# Finding the biaxial strain in the (0001) plane that gives Ga2In3Sb4As (R3m) the wanted mean nearest-neighbour distance

For Ga2In3Sb4As (R3m), the task is to tune the biaxial strain in the (0001) plane until the mean nearest-neighbour distance is 2.6686 Å to within 0.0008 Å. The calculations were done with PET-OMAD-S in UPET 0.3.1. Only -0.5, 0, +0.5 and +1 % are available as settings for the runs, so intermediate values can't be checked directly.

The first run, at −0.5 %, gives 2.6537 Å. The value so far is too low. Since stretching a crystal usually moves its atoms apart, the next setting to try is +0.5 %, which gave 2.6637 Å. A straight line through the last two runs hits the target at about +0.99 %. The nearest setting available is +1 %, which gives 2.6689 Å. That's within the tolerance, so the search is done.

All of the runs mentioned so far are collected here, oldest first:

| strain (%) | mean nearest-neighbour distance (Å) |
|---|---|
| −0.5 | 2.6537 |
| 0.5 | 2.6637 |
| 1 | 2.6689 |